For NdNi3C (Pm-3m), we search for the pressure that gives a mean nearest-neighbour distance of 2.134 Å within 0.001 Å, calculating each setting with PBEsol in VASP. Keep in mind that calculations are available only at 0, 1.5, 3, 4.5 and 6 GPa, so the answer has to be one of these settings.

The calculation at 0 GPa comes out at 2.147 Å. So far the result is too high. Recall that pressure usually brings the atoms closer together. Following that, we try 1.5 GPa next and obtain 2.140 Å. Drawing a straight line through the last two results, we expect the target at about 2.8 GPa. The nearest setting we can use is 3 GPa, and it gives 2.135 Å. The target is met within the tolerance, and the search is complete.